# Screening crystals of space group P3m1 by minimum optical phonon frequency

To find a crystal with a minimum optical phonon frequency of 58.09 cm⁻¹, within 4.00 cm⁻¹, among 12 crystals of space group P3m1, we calculate the minimum optical phonon frequency of the candidates one by one, with PET-OMat-S in UPET.

For each candidate the bulk modulus is known from earlier calculations, and the values are as follows.

| candidate | bulk modulus (GPa) |
|---|---|
| Zr2TaSiC2 | 185.03 |
| Al2Ga3In3Sb8 | 41.32 |
| In6SbAs5 | 46.02 |
| Zn2CdCuO4 | 114.45 |
| AlGaIn4N6 | 133.57 |
| ScAlAs2 | 57.45 |
| NiAuPd2 | 160.68 |
| CoCu2AuSn4 | 84.01 |
| Nb3Co2NiSi3 | 164.19 |
| TaSnPbC | 61.39 |
| TiTaN | 220.67 |
| Al3CoNiCu | 148.62 |

Among crystals of space group P3m1, a higher bulk modulus has mostly gone with a higher minimum optical phonon frequency in earlier results. We use this to decide which candidate to try. For Al3CoNiCu, the first candidate, the minimum optical phonon frequency is 121.18 cm⁻¹. We are above the target, so we move to a lower bulk modulus and take In6SbAs5 (46.02 GPa). The result is 24.97 cm⁻¹. If we draw a straight line through the last two results, the target falls at a bulk modulus of roughly 81.34 GPa. The closest candidate left is CoCu2AuSn4, at 84.01 GPa, which yields 56.87 cm⁻¹. This is the crystal we were looking for, and the search ends here.